The density of Ti3IrSi4 (Pm) should come to 6.320 g/cm³ (tolerance 0.005 g/cm³). The biaxial strain in the (001) plane is varied, and each setting is calculated with PBE in SIESTA. Calculations are limited to -1, -0.5, 0, +0.5 and +1 %.

Run 1, at 0 %, yields 6.354 g/cm³. So far the value is too high. Known from physics: stretching a crystal usually lowers its density. Next run uses +0.5 % and gives 6.330 g/cm³. Right direction, too short a step. The next run at +1 % gives 6.304 g/cm³. Search ends without a match. +0.5 % and +1 % are adjacent settings, and 6.320 g/cm³ falls between their results. Neither is within the tolerance. The nearer one is +0.5 %, with 6.330 g/cm³. Linear interpolation puts the target at about +0.69 %.